Goal: a volume per atom of 11.866 Å³ for CaTi2PbO6 (P4/mmm), within 0.020 Å³, by adjusting the pressure. All runs use CHGNet 0.3.0 in the chgnet package. Runs are possible at 0, 2, 4 and 8 GPa, and at no settings outside this list.

My first run is at 0 GPa and gives 12.145 Å³. At this point the result was too high. It is known that pressure lowers the volume per atom, so the next run used 4 GPa and gave 11.869 Å³. This result is close enough to the target of 11.866 Å³, and I end the search after two runs.